For a set of 11 sheets that contain germanium, the task is to find one with an electron affinity of 4.310 eV, within 0.060 eV. Candidates are calculated one by one with PBE in GPAW 26.7.0. All structures used here had first been relaxed with rev-vdW-DF2. The band gap of each candidate is known from earlier calculations and is listed in the table below.

| candidate | form | band gap (eV) |
|---|---|---|
| Sc2Ge2S5 | 2 layers | 0.996 |
| GeS | single layer | 1.641 |
| GeI2 | 4 layers | 1.997 |
| GeSnSb4Te8 | 2 layers | 0.402 |
| Ge2NCl | single layer | 0.988 |
| Ge2PBr | 2 layers | 1.169 |
| GeC | turned 180°, C over C | 1.735 |
| Ge2Sb2S5 | 2 layers | 0.457 |
| Ge2SeS | single layer | 1.287 |
| TiGeO3 | 2 layers | 1.354 |
| GePbS3 | single layer | 2.236 |

Among sheets that contain germanium, a larger band gap has mostly come with a smaller electron affinity in earlier results. The search used this to decide which candidate to try.

The first candidate is GeC, and its electron affinity comes out as 2.929 eV. Since the value is too low, the next candidate is Ge2Sb2S5, with a smaller band gap of 0.457 eV. Its result is 4.914 eV. The last two results give a linear estimate of about 0.846 eV for the band gap. Among the candidates left, Ge2NCl is closest with 0.988 eV, and its result is 4.301 eV. This crystal meets the target within the tolerance, which ended the search after three runs.